Here we ask which of 11 crystals of four elements comes within 0.0900 eV/atom of a formation energy of -2.4050 eV/atom. Calculations with PBE in Quantum ESPRESSO 7.5 are run for one candidate after another.

The following table gives the known mean atomic mass for every candidate.

| candidate | structure | mean atomic mass (u) |
|---|---|---|
| Ba2RuSnO6 | Fm-3m | 59.04 |
| Al2InAsP2 | P3m1 | 50.94 |
| HgPb2B2O6 | R-3m | 66.60 |
| GeSnSb2Te5 | Cm | 119.21 |
| LiFe3Co3Si4 | R3m | 42.15 |
| Zn2Al3GaO8 | R-3m | 29.24 |
| Li2ZnSnS4 | Pmn2_1 | 40.78 |
| Sc2ZrSiO7 | Cmc2_1 | 29.20 |
| TiIr2RuO8 | Pmmm | 55.11 |
| Al2In3Sb3As2 | R3m | 91.35 |
| LaFePO | P4/nmm | 60.43 |

Earlier results for crystals of four elements show that those with a higher mean atomic mass mostly have a higher formation energy as well. We use this to guide the choice among the candidates. Our first calculation is for Al2In3Sb3As2, with a result of -0.1756 eV/atom. Too high. The next candidate should have a lower mean atomic mass, so we pick Zn2Al3GaO8, with 29.24 u, and get -2.3751 eV/atom. This is the crystal that meets the target, found after two runs.